The search covers 8 crystals of space group P-6m2. Target: a longitudinal speed of sound of 6.723 km/s, within 0.100 km/s. Each candidate is calculated in turn, with MACE-MPA-0 in MACE 0.3.16.

Each candidate has a mean nearest-neighbour distance from earlier calculations. These are listed below.

```
candidate	mean nearest-neighbour distance (Å)
CaCdAsCl	2.7118
TaV2N3	2.1124
HfNbNi6	2.5308
AlCo2Cu	2.4899
Zr4SeC2S	2.4398
CoAg3	2.7817
Ni3Ag3Sn2	2.7681
Sc5Al3N8	2.0719
```

The choice is guided by earlier results for crystals of space group P-6m2. There, a larger mean nearest-neighbour distance usually means a lower longitudinal speed of sound. First up: AlCo2Cu, with a calculated longitudinal speed of sound of 5.594 km/s. The value lies below the target. A candidate with a smaller mean nearest-neighbour distance is needed. Zr4SeC2S, at 2.4398 Å, gives 6.746 km/s. The result matches 6.723 km/s. This crystal is the answer.